Target: band gap of 2.09 eV ± 0.20 eV among 11 crystals that contain lead. Candidates are calculated one by one with GLLB-SC in GPAW. Structures were relaxed beforehand with PBEsol.

Candidates with their known mean atomic mass:

```
candidate,structure,mean atomic mass (u)
CaHf2PbO6,P4/mmm,70.03
BaTi2PbO6,I4mm,53.63
PbZrO3,Amm2,69.28
Cd5PbTeSe5,Cm,107.64
CdPb3F8,Pm-3m,73.83
ScNbPb2O6,Amm2,64.83
HfAl2PbO6,I-42m,53.56
CdPb4SeS4,Cm,114.84
SrPbF4,P4/mmm,61.80
Zn2Pb2SeS3,P3m1,90.04
CdPbSe2,R-3m,119.39
```

In earlier results for crystals that contain lead, mean atomic mass and band gap mostly move in opposite directions: a higher mean atomic mass goes with a smaller band gap. The next candidate is chosen on that basis.

First candidate: CdPbSe2, band gap 0.82 eV.

To bring the value up, Cd5PbTeSe5 is chosen for its lower mean atomic mass (107.64 u). Result: 2.01 eV.

The result is close enough to 2.09 eV, and the search ends with this crystal.